## Searching crystals that contain hafnium for a given formation energy

In this exercise I search 13 crystals that contain hafnium for a formation energy of -2.4239 eV/atom, within 0.1000 eV/atom, calculating one candidate at a time with r2SCAN in the unnamed code.

For each candidate, the mean nearest-neighbour distance is known from earlier work, and I collect the values in the following table.

```
candidate,mean nearest-neighbour distance (Å)
Hf2CN (P-6m2),2.2635
HfGeO4 (P2_1/c),1.9164
Hf2CO (P-3m1),2.2712
HfTaNb2C4 (P4/mmm),2.2553
Hf2NbAlO8 (I-4),1.8890
ZrHf2SiO8 (Pmmm),1.9683
HfNb2WO8 (C2/m),2.0128
Hf2In5 (P4/mbm),3.0474
HfSn3S8 (R-3m),2.5705
Hf2TiCN2 (P-3m1),2.2252
ZrHf2NbO8 (R3m),2.1760
HfTi2SiO8 (Pm),1.8878
Hf2N2O (C2/m),2.1212
```

To pick candidates, I rely on what earlier results show for crystals that contain hafnium: those with a larger mean nearest-neighbour distance mostly have a higher formation energy.

My first calculation is for Hf2TiCN2, which gives -1.6520 eV/atom.

This is too high, so I take a crystal with a smaller mean nearest-neighbour distance next: HfNb2WO8, whose mean nearest-neighbour distance is 2.0128 Å. It gives -2.7262 eV/atom.

A straight line through the last two results puts the target at a mean nearest-neighbour distance of about 2.0726 Å. Of the candidates left, Hf2N2O comes nearest (2.1212 Å), and it gives -2.3995 eV/atom.

This is the crystal I was after, which ends the search.